**On the thickness of a film with (10-10) faces required for a prescribed mean nearest-neighbour distance of Ta2GaC (P6_3/mmc)**

This study seeks the thickness of a film with (10-10) faces that brings the mean nearest-neighbour distance of Ta2GaC (P6_3/mmc) to 2.268 Å, within 0.002 Å, by means of PBEsol calculations with GPAW 26.7.0. Runs could be performed exclusively at 5.4, 8, 10.7 and 13.4 Å, and no intermediate settings were considered.

An initial calculation at 8 Å yields 2.279 Å.

Because the value is too high and one run alone does not reveal which way to proceed, a second calculation at 10.7 Å is carried out. It returns 2.291 Å.

Reversing direction after the unfavourable step, we perform a run at 5.4 Å, which gives 2.268 Å.

The value thus meets the target of 2.268 Å within the stated tolerance, and the search ends here after three runs.